Here 9 crystals that contain germanium are screened for a shear modulus of 9.13 GPa, with a tolerance of 2.00 GPa, by calculating one candidate after the other with PBE in GPAW 26.7.0.

Earlier calculations already give the mean nearest-neighbour distance for every candidate, as listed here:

<table>
<tr><th>candidate</th><th>structure</th><th>mean nearest-neighbour distance (Å)</th></tr>
<tr><td>Ba6SiGeI4</td><td>Fdd2</td><td>3.391</td></tr>
<tr><td>SiGe2</td><td>P3m1</td><td>2.444</td></tr>
<tr><td>Si3Ge</td><td>Fmm2</td><td>2.383</td></tr>
<tr><td>SiGeC6</td><td>P-4m2</td><td>1.712</td></tr>
<tr><td>Ge2SeS</td><td>R-3m</td><td>2.752</td></tr>
<tr><td>ZrGeO4</td><td>I-4m2</td><td>1.952</td></tr>
<tr><td>TiGeO3</td><td>cubic perovskite</td><td>2.102</td></tr>
<tr><td>SrMoGeO6</td><td>P312</td><td>1.996</td></tr>
<tr><td>Hf2GeSnO8</td><td>Immm</td><td>1.996</td></tr>
</table>

For crystals that contain germanium, earlier results show that the shear modulus is mostly lower where the mean nearest-neighbour distance is larger, so the search follows that trend.

First up is ZrGeO4, with a result of 55.61 GPa. That is too high, so the next candidate should have a mean nearest-neighbour distance that is larger: Si3Ge, with 2.383 Å. It gives 44.24 GPa. Being too high, this calls for a candidate with a mean nearest-neighbour distance that is larger. Ge2SeS, at 2.752 Å, gives 46.80 GPa. The result for Ge2SeS moved away from the target, against the rule of thumb, so the mean nearest-neighbour distance is evidently not all that matters. The search continues regardless. As the result lies above the target, the search continues with Ba6SiGeI4, where the mean nearest-neighbour distance is larger at 3.391 Å, and obtains 10.35 GPa. That matches the target of 9.13 GPa, and the search ends after four runs.